**The band gap of crystals that contain indium and the choice of a candidate**

Calculations with WC in FLEUR are made for one candidate after another, to find which of 11 crystals that contain indium has a band gap of 0.381 eV within 0.050 eV. The crystal structures had been relaxed beforehand with a different method, HSE06.

Known values of the mean atomic mass for the candidates are as follows.

```
candidate  structure  mean atomic mass (u)
InAgO2          R-3m                  63.7
ScAlIn2N4       Cmmm                  44.7
YInO3            R3c                  50.3
GaInAsP         Pmm2                  72.6
YSc2InN4        P2/m                  43.7
YScAlInN4       P2/m                  41.5
AlGaIn2N4       Cmmm                  47.8
ScInS2      P6_3/mmc                  56.0
InBN2            R3m                  38.4
CuInS2         I-42d                  60.6
YAlIn2N4        Cmmm                  50.2
```

Within crystals that contain indium, earlier data show that crystals with a higher mean atomic mass mostly have a smaller band gap. This is used to direct the search.

Starting with GaInAsP, the result is 0.183 eV. Since the result is too low, InAgO2 is chosen next for its lower mean atomic mass of 63.7 u. The result is 0.261 eV. A linear estimate places the target at a mean atomic mass of about 50.0 u. Among the remaining candidates, YAlIn2N4 is nearest with 50.2 u, and its result is 0.465 eV. Drawing a straight line through the two latest results gives a mean atomic mass of about 55.8 u. ScInS2, with 56.0 u, is closest among those left and yields 0.416 eV. This crystal is the one sought, and the search ends here.